# A crystal with a chosen surface energy among films that contain magnesium

Which of these 11 films that contain magnesium comes to a surface energy of 0.267 J/m², within 0.040 J/m²? Each is calculated in turn with r2SCAN using the unnamed code. The table lists the mean nearest-neighbour distance of every candidate, taken from earlier calculations.

| candidate | crystal structure | film | mean nearest-neighbour distance (Å) |
|---|---|---|---|
| MgGeP2(010) | Pna2_1 | 16.3 Å | 2.3497 |
| MgTe(001) | rock salt | 17.9 Å | 2.9020 |
| Mg2Sc6O(111) | Fm-3m | 20.8 Å | 2.4390 |
| Mg2Ge(311) | antifluorite | 17.3 Å | 2.6498 |
| Mg4ZnO5(010) | Immm | 6.3 Å | 2.0945 |
| MgGa2SiN4(100) | I-42m | 6.8 Å | 1.8097 |
| Mg2AlAgS4(100) | I-42m | 11.3 Å | 2.3024 |
| MgZn2Cd2Te5(11-20) | R3m | 6.7 Å | 2.6781 |
| BaMg2As2(11-20) | P-3m1 | 11.2 Å | 2.7704 |
| MgTiTlAg(110) | F-43m | 12.0 Å | 2.8380 |
| MgSe(11-20) | wurtzite | 8.4 Å | 2.5137 |

Among films that contain magnesium, a larger mean nearest-neighbour distance has mostly gone with a lower surface energy in earlier results, and the search uses this.

Starting with MgSe(11-20), we obtain a surface energy of 0.503 J/m². The last value is too high. A larger mean nearest-neighbour distance points to Mg2Ge(311), at 2.6498 Å, which gives 1.295 J/m². The result for Mg2Ge(311) moved away from the target, against the rule of thumb. So the mean nearest-neighbour distance is not all that counts, and the search continues. To lower the result, we choose MgTe(001), whose mean nearest-neighbour distance of 2.9020 Å is larger. The calculation gives 0.277 J/m². The search stops here, since this crystal meets the requirement. It took three runs.